This part concerns BaSrNb2O6 (P4/mmm). Using r2SCAN calculations in VASP, I search for the shear strain between [110] and [001] at which its mean nearest-neighbour distance is 2.2011 Å, give or take 0.0008 Å. I have set up calculations at 0, +2.25, +4.5 and +6.75 % only. Settings between these values are not possible.

At +6.75 % I get 2.1840 Å.
First run: extreme setting, value too low. Remaining settings lie on one side. Run at +2.25 % gives 2.1965 Å.
From a straight line through the two most recent points, the target should be near +0.6 %. Running at 0 %, the closest available setting, gives 2.2006 Å.
This is within the tolerance, so I stopped the search after three runs.